Below, the biaxial strain in the (001) plane is varied for ScSbTe2Se (P2_1/m) until its mean nearest-neighbour distance lies within 0.001 Å of 2.760 Å. The calculations were done in VASP 6.6.1 with r2SCAN+D3(BJ). Calculations are available only at the following settings: -4.5, -3, -1.5 and 0 %.

The search begins with a run at 0 %. The result is 2.764 Å. The value so far is too high. Since stretching a crystal usually moves its atoms apart, the next run moves to -3 %, which gives 2.756 Å.

From a linear estimate based on the last two runs, the target should lie at about -1.5 %. Running at -1.5 %, the closest available setting, gives 2.760 Å. This is within the tolerance, so the search stops here.